### Which of the crystals that contain palladium had the maximum atomic spin moment we wanted

The search ran over 11 crystals that contain palladium, looking for a maximum atomic spin moment of 0.816 μB within 0.050 μB. Candidates were calculated one after another with revPBE in FLEUR. We did not relax the structures in these runs. That had been done beforehand with PBEsol. Here is the density of states near the Fermi level for each candidate, as known from earlier calculations.

| candidate | DOS within 0.2 eV of the Fermi level (states/eV per atom) |
|---|---|
| MnCoPdPt (Pmmm) | 1.092 |
| CoPd (R-3m) | 1.069 |
| MnFeCoPd (Pmmm) | 1.544 |
| NiPd (WC type) | 1.929 |
| CoPd (CsCl type) | 1.530 |
| CoPd (WC type) | 0.987 |
| FeCoPd2 (Pmmm) | 0.933 |
| FeCoPdIr (Pmmm) | 1.085 |
| FePd (R-3m) | 0.821 |
| CoPd (P4/mmm) | 1.181 |
| FeNiPdPt (Pmmm) | 0.823 |

For crystals that contain palladium, earlier results suggested that when the density of states near the Fermi level was higher, the maximum atomic spin moment was mostly smaller. That steered the choice. First up was FeCoPd2. Its maximum atomic spin moment was 2.996 μB. To bring the value down, the next pick had a higher density of states near the Fermi level. It was NiPd, whose density of states near the Fermi level was 1.929 states/eV per atom, and the result was 0.850 μB. That matched the target of 0.816 μB, and the search ended after two runs.